Problem: which of 12 point defects in crystals that contain aluminium has a substitution energy of 3.604 eV, within 0.200 eV? The substitution energy is calculated with MACE-MPA-0 in MACE, one candidate at a time.

Previous calculations provide the change in volume per atom of all candidates. They are collected in the following table.

```json
[
  {"candidate": "Al5As4P", "crystal structure": "R3m", "defect": "S-doped, cell of 40 atoms", "change in volume (%)": -0.41},
  {"candidate": "Al2GaN3", "crystal structure": "P3m1", "defect": "Zn-doped, cell of 48 atoms", "change in volume (%)": 0.43},
  {"candidate": "ScAlGa4N6", "crystal structure": "Cm", "defect": "P-doped, cell of 36 atoms", "change in volume (%)": 3.63},
  {"candidate": "AlGaIn2O6", "crystal structure": "P-6m2", "defect": "Si-doped, cell of 30 atoms", "change in volume (%)": -3.75},
  {"candidate": "AlIn3BiSb3", "crystal structure": "R3m", "defect": "Ge-doped, cell of 32 atoms", "change in volume (%)": 0.69},
  {"candidate": "AlAg6Bi", "crystal structure": "Pmm2", "defect": "Si-doped, cell of 32 atoms", "change in volume (%)": 0.00},
  {"candidate": "AlGa5P3N3", "crystal structure": "P3m1", "defect": "O-doped, cell of 36 atoms", "change in volume (%)": 2.18},
  {"candidate": "MnAlCoSi", "crystal structure": "F-43m", "defect": "As-doped, cell of 32 atoms", "change in volume (%)": 1.03},
  {"candidate": "AlRh", "crystal structure": "CsCl type", "defect": "Zn-doped, cell of 32 atoms", "change in volume (%)": 0.07},
  {"candidate": "Mg2Al5", "crystal structure": "I4/mmm", "defect": "Cd-doped, cell of 35 atoms", "change in volume (%)": 0.14},
  {"candidate": "Zr3TaAl2C2", "crystal structure": "P3m1", "defect": "N-doped, cell of 32 atoms", "change in volume (%)": -0.76},
  {"candidate": "LaAl3Ag", "crystal structure": "I4mm", "defect": "Si-doped, cell of 45 atoms", "change in volume (%)": -0.52}
]
```

Earlier results for point defects in crystals that contain aluminium show that those with a larger change in volume per atom mostly have a higher substitution energy. This guides the choice of the next candidate.

We start with Si-doped LaAl3Ag. The result is -0.212 eV.

Since the value is below the target, we move to a larger change in volume per atom and take O-doped AlGa5P3N3, whose change in volume per atom is 2.18 %. The result is -2.285 eV.

Contrary to the rule of thumb, O-doped AlGa5P3N3 lies further from the target. Hence the change in volume per atom does not decide alone, and the search goes on. To raise the result, P-doped ScAlGa4N6 is taken next, with a larger change in volume per atom of 3.63 %. It gives 3.643 eV.

This is the crystal that was looked for. The search took three runs.